Here the aim is to find, among 11 films that contain tellurium, one with an electron affinity of 4.14 eV, within 0.03 eV. The calculations use PBE in Quantum ESPRESSO 7.5 and cover one candidate at a time.

The following table collects known values. It lists the band gap of each candidate, as found in earlier calculations.

| candidate | crystal structure | film | band gap (eV) |
|---|---|---|---|
| Sn3Te2(010) | P2_1/m | 4.0 Å | 0.287 |
| Cd5TeSe4(100) | I-4m2 | 8.9 Å | 1.178 |
| ZnCd2Te2S(010) | Cm | 4.4 Å | 2.128 |
| Cd5Te2S3(100) | I-4m2 | 8.8 Å | 1.078 |
| Cd4Te3Se(11-20) | R3m | 6.9 Å | 1.405 |
| HgTe(10-10) | P3_121 | 5.5 Å | 0.201 |
| BiSb3Te4Se2(010) | Cm | 8.4 Å | 1.027 |
| GeSn4Te4Se(11-20) | R3m | 4.4 Å | 0.806 |
| SbAsTe2S(010) | C2/m | 8.1 Å | 0.960 |
| ZrGeTe4(110) | Cmc2_1 | 11.5 Å | 0.481 |
| ZnCdTeSe(11-20) | R3m | 4.4 Å | 2.051 |

Among films that contain tellurium, the band gap and the electron affinity mostly move in opposite directions. So a larger band gap points to a smaller electron affinity. This guides the next choice.

1. First, GeSn4Te4Se(11-20) is calculated. The result is 3.82 eV.
2. This falls short of the target. The next crystal, HgTe(10-10), has a smaller band gap of 0.201 eV. Its result is 4.13 eV.

This crystal is the one sought. The search took two runs.